This section looks for one among 10 crystals of space group Pmm2 with a band gap of 3.510 eV, within 0.100 eV. Candidates are calculated one at a time with HSE06 in VASP. The geometry of each crystal was relaxed beforehand, using rev-vdW-DF2.

For each candidate, the known mean atomic mass is listed below.

| candidate | mean atomic mass (u) |
|---|---|
| NbInPb2O6 | 71.8 |
| CrAlCl2O2 | 30.3 |
| Al3B5As8 | 45.9 |
| AlFeBi2O6 | 59.7 |
| Cr2PIBr2 | 70.3 |
| Cr2BiIBr2 | 99.9 |
| MoSn3Se8 | 90.3 |
| AlCoBi2O6 | 60.0 |
| Pb4Se3S | 137.2 |
| WMo3Te8 | 124.4 |

Earlier results for crystals of space group Pmm2 show that those with a higher mean atomic mass mostly have a smaller band gap. This guides the choice. The first candidate is Pb4Se3S. Its band gap comes out as 0.781 eV. The value is too low. So the search moves to a lower mean atomic mass. The next candidate is NbInPb2O6 (71.8 u), which gives 3.461 eV. This is the crystal that was looked for. The search ends here.